The share of Sc replaced by Al is varied until the mean nearest-neighbour distance of ScInN2 (R3m) equals 1.976 Å to within 0.008 Å. Each run is a calculation with PBEsol in the unnamed plane-wave code. Calculations are available only at the following settings: 0, 33.3, 66.7 and 100 %.

The first run, at 0 %, gives 2.102 Å. At the extreme setting used first, the computed value is too high. The remaining settings lie on a single side, and 33.3 % is taken next. It gives 2.016 Å. The last step went in the right direction but not far enough, so the next run is made further on, at 100 %. It gives 1.951 Å. A straight line through the last two runs reaches the target at about 74 %. The nearest available setting is 66.7 %, which gives 1.980 Å. As this lies within the tolerance, the search terminates here.